Using VASP with LAK, candidates among 10 point defects in crystals that contain silicon are calculated one by one until one has a maximum gap near the Fermi level of 4.829 eV, within 0.200 eV.

Listed here: distance to the site's neighbours for every candidate, taken from earlier calculations.

| candidate | crystal structure | defect | mean distance to neighbours (Å) |
|---|---|---|---|
| BaSi6N8 | Imm2 | C-doped, cell of 30 atoms | 1.767 |
| Si7Ge | P-43m | P-doped, cell of 32 atoms | 2.350 |
| BaAlSiH | P3m1 | Sn-doped, +0.5% biaxial strain in the (0001) plane, cell of 36 atoms | 1.918 |
| SiGeSnN4 | Pm | Ga-doped, cell of 28 atoms | 1.911 |
| Si6Ge5C | Cm | 20% P | 2.313 |
| SiO2 | P3_221 | 11.1% Ga | 1.824 |
| Mg2SiO4 | spinel | 25% Ga | 1.869 |
| SiC | P3m1 | 20% P | 1.849 |
| Si2GeSn | R3m | Ga-doped, cell of 28 atoms | 2.436 |
| Si3N4 | I-43d | Ge-doped, cell of 28 atoms | 1.849 |

Among point defects in crystals that contain silicon, a larger distance to the site's neighbours mostly goes with a smaller maximum gap near the Fermi level, according to earlier results. The choice follows this. First candidate: Si6Ge5C with 20% P, with a maximum gap near the Fermi level of 0.850 eV. The result lies below the target. The next candidate therefore has a smaller distance to the site's neighbours: SiO2 with 11.1% Ga, at 1.824 Å, which gives 5.816 eV. By a straight-line estimate the target lies at a distance to the site's neighbours of about 1.921 Å. Next is Sn-doped BaAlSiH (1.918 Å), the closest left: 0.963 eV. To bring the value up, Ge-doped Si3N4 is chosen (distance to the site's neighbours 1.849 Å, smaller). Result: 4.814 eV. That matches. Search done after four runs.